**How the pressure must be set to reach the wanted mean nearest-neighbour distance in KLuS2 (R-3m)**

We seek the pressure at which KLuS2 (R-3m) has a mean nearest-neighbour distance of 2.791 Å (tolerance 0.001 Å). The mean nearest-neighbour distance is calculated with PBEsol, using SIESTA 5.4.2. We may carry out runs at 0, 0.5, 1 and 2 GPa and at no intermediate or additional settings.

The first run, at 0 GPa, gives 2.799 Å. The current result is too high. Given that pressure usually brings the atoms closer together, 1 GPa is the sensible next choice, and it yields 2.784 Å. Linearly, the target would lie at about 0.53 GPa. The closest setting available is 0.5 GPa. It gives 2.791 Å. This falls within the tolerance, which ends the search.

The following table sets out each run in turn, in the order in which the calculations were made.

<table>
<tr><th>pressure (GPa)</th><th>mean nearest-neighbour distance (Å)</th></tr>
<tr><td>0</td><td>2.799</td></tr>
<tr><td>1</td><td>2.784</td></tr>
<tr><td>0.5</td><td>2.791</td></tr>
</table>